To find the biaxial strain in the (0001) plane that brings the Fermi velocity of FePd (NiAs type) to 4.23 ×10⁵ m/s (tolerance 0.04 ×10⁵ m/s), we ran a series of PBEsol calculations in FLEUR. Only the settings -2, -1, 0, +1 and +2 % are accessible in the present set of runs.

A first calculation at 0 % results in 3.79 ×10⁵ m/s.

Being too low, the result alone does not indicate the way to go, so we tried +1 % next and obtained 3.62 ×10⁵ m/s.

A straight line through the last two runs reaches the target at about −2.6 %. The nearest available setting, −2 %, gives 4.23 ×10⁵ m/s.

No further settings were tried, as this value falls within the tolerance. The search thus required three runs.